The aim was to find the biaxial strain in the (0001) plane for which the minimum direct gap of Si3H (P-3m1) equals 1.213 eV to within 0.030 eV. To this end, rev-vdW-DF2 calculations were run with Quantum ESPRESSO 7.5. Only the settings -2, -1, 0, +1 and +2 % can be used for the runs.

A first calculation was made at 0 %, yielding 1.358 eV. The first value lies above the target. To establish which way to proceed, a second run was carried out at +2 %. The result was 1.045 eV. According to a straight line through the last two runs, the target lies at about +0.9 %. The closest setting available, +1 %, gave 1.202 eV. The target of 1.213 eV is thus met within the tolerance, and the search is ended after three runs.